This section determines the strain along [010] under uniaxial stress that gives Li2CuO2 (Immm) a volume per atom of 10.15 Å³, within 0.01 Å³, from PBE calculations in VASP. The available settings are limited to 0, +0.5, +1 and +1.5 %.

We start at +1.5 % and obtain 10.18 Å³.

So far the result is too high. From physics, stretching a crystal usually gives it more volume. This points to +1 %, and the run gives 10.15 Å³.

This satisfies the tolerance, and the search concludes.